We want to find the biaxial strain in its plane at which ZrSnTe4 (single layer) has a film height of 3.57 Å, with a tolerance of 0.01 Å. To do this, we run PBEsol calculations in VASP at several settings. The available settings are -0.8, 0, +0.8 and +1.6 %. Any answer therefore has to be one of these values.

We begin at +1.6 % and obtain 3.52 Å. We started at the edge of the range of settings. That result was too low, which left only the settings on one side as candidates. Of these, +0.8 % came next, with a result of 3.54 Å. We are closer but not there yet. Continuing in the same direction to -0.8 %, we find 3.60 Å. From a linear estimate based on the last two runs, about 0.00 % should reach the target. The closest setting available is 0 %, giving 3.57 Å. This result meets the target within the tolerance, so we stopped the search at this point.